The biaxial strain in the (100) plane is varied until the maximum atomic spin moment of CoNiRu (P2_1/m) lies within 0.005 μB of 1.154 μB. The maximum atomic spin moment is obtained with PBEsol in FLEUR MaX-R8.1. Only the settings 0, +0.5, +1 and +1.5 % are available for calculation.

The search starts at 0 %, which gives 1.056 μB. At the starting setting, which lies at one end of the range, the value came out too low. All remaining candidates lie on one side of this setting. Of these, +1 % was run next. Its result is 1.121 μB.

The last two runs, joined by a straight line, point to about +1.51 %. The closest available setting, +1.5 %, gives 1.151 μB. The deviation from 1.154 μB is within the tolerance. In total, the search took three runs.